A Debye temperature of 447.00 K, within 20.00 K, is the target. The 9 candidates are crystals of space group I-4 that contain lead, and each is calculated individually with PET-OMat-S in UPET. Each candidate's mean atomic mass is already available. The values are given below.

```
candidate,mean atomic mass (u)
HfGe5Pb4,137
ZrGe5Pb4,128
Si4PbC5,38
Si9Pb,46
WMoPb2O8,69
Si5PbN8,33
LiPbBO4,41
Cd2GePbAs4,101
Si4GePbN8,36
```

Earlier results for crystals of space group I-4 that contain lead point to a relation between mean atomic mass and Debye temperature. A higher mean atomic mass mostly comes with a lower Debye temperature. The search is guided by this relation. The search starts with WMoPb2O8, which gives 237.56 K. Since the result is too low, Si4GePbN8 is chosen next for its lower mean atomic mass of 36 u. It yields 672.47 K. A straight line through the last two points indicates a mean atomic mass of about 53 u, and Si9Pb, whose mean atomic mass of 46 u is the nearest among the rest, returns 449.69 K. This crystal is therefore the one that was sought.